Screening crystals that contain indium for a target band gap

Among 8 crystals that contain indium, we seek one with a band gap of 1.975 eV (within 0.090 eV). Candidates are calculated singly, with HSE06 in VASP, until one meets this. Before these calculations, the structures were relaxed with rev-vdW-DF2. As a guide, the table below shows the mean atomic mass of each candidate, known beforehand.

| candidate | mean atomic mass (u) |
|---|---|
| Al3InB2N6 (P3m1) | 25.1 |
| InAgBrCl (Amm2) | 84.5 |
| InB2N3 (P6_3/mcm) | 29.7 |
| CrInBr3 (P2_1/c) | 81.3 |
| TaInPb2O6 (Pmm2) | 80.6 |
| GaInSe2 (P-6m2) | 85.6 |
| VInPb2O6 (Pmm2) | 67.6 |
| InBSb2 (Pmma) | 92.3 |

The choice is guided by earlier results for crystals that contain indium, in which those with a higher mean atomic mass mostly have a smaller band gap. First, VInPb2O6 is calculated, giving 2.307 eV. Since the value exceeds the target, the next candidate should have a higher mean atomic mass. This is CrInBr3, at 81.3 u, which yields 2.378 eV. The result for CrInBr3 moved away from the target, against the rule of thumb, so mean atomic mass is not all that counts. The search goes on. As the result lies above the target, the next choice is InBSb2, with a higher mean atomic mass of 92.3 u. It gives 0.000 eV. Assuming a straight line through the last two results gives an estimated mean atomic mass of 83.2 u. Of the candidates still open, InAgBrCl, with 84.5 u, is closest. It gives 1.957 eV. Since this agrees with 1.975 eV, the crystal sought has been found, after four runs.